The question here is which pressure brings the Drude plasma energy of Na (bcc) to 6.923 eV within 0.070 eV. It is answered with PBEsol calculations in the unnamed plane-wave code. At settings other than 0, 2, 4 and 8 GPa, no runs could be done.

We start at 0 GPa, which gives 6.024 eV.

With the first run at the limit of the range and its value too low, only the settings on the far side were left to try. 2 GPa came next and gave 6.557 eV.

A linear estimate based on the last two runs points to about 3.4 GPa. We therefore run at 4 GPa, the closest available setting, and obtain 6.912 eV.

This is within the tolerance, so the search ended after three runs.